Finding the strain along [001] under uniaxial stress that gives BN (zinc blende) its target mean nearest-neighbour distance

This part of the work searches over strain along [001] under uniaxial stress for BN (zinc blende) until its mean nearest-neighbour distance matches 1.5754 Å to within 0.0006 Å, using TM calculations in VASP. For now, the set of settings we can run is limited to 0, +1.2, +2.4 and +3.6 %.

First up is the run at 0 %, which gives 1.5626 Å. Our current value is too low, and stretching a crystal usually moves its atoms apart. That tells us which side to search, so the next setting was +1.2 %, giving 1.5666 Å.

Drawing a straight line through the last two results puts the target near +3.8 %. We ran the closest available setting, +3.6 %, and got 1.5754 Å. This is close enough to the target of 1.5754 Å, and we stop after three runs.